The aim was a bulk modulus of 70 GPa for ZnTe (zinc blende), within 1 GPa, by adjusting the pressure. All runs were PET-OMAD-S calculations in UPET 0.3.1. The calculations can only be run at 0, 1.5, 3 and 4.5 GPa.

I started at 0 GPa, which gave 49 GPa. The first run used a setting at one end of the range, and its result was too low. That leaves only the settings on one side, so I tried 3 GPa next, which gave 63 GPa. A linear estimate from the last two points puts the target at roughly 4.5 GPa, so the next run was at 4.5 GPa, the closest available setting, giving 70 GPa. That falls within the tolerance, so no further runs were needed.